**Target maximum atomic spin moment of Mn3Ge (P6_3/mmc) and the corresponding biaxial strain in the (10-10) plane**

Calculations with PBE in VASP 6.6.1 were used to find the biaxial strain in the (10-10) plane at which Mn3Ge (P6_3/mmc) attains a maximum atomic spin moment of 1.943 μB, within 0.020 μB. Calculations can be performed only at the following settings: 0, +1.2, +2.4 and +3.6 %.

The calculation at 0 %, the first of the series, gave 1.626 μB. Since the first run, at the outermost setting, gave too low a value, only one direction was left open. Accordingly, +2.4 % was examined next, and 1.877 μB was obtained. Continuing in the same direction, a run was made at +3.6 %, which yielded 1.929 μB. This result is within the tolerance, so the search was concluded.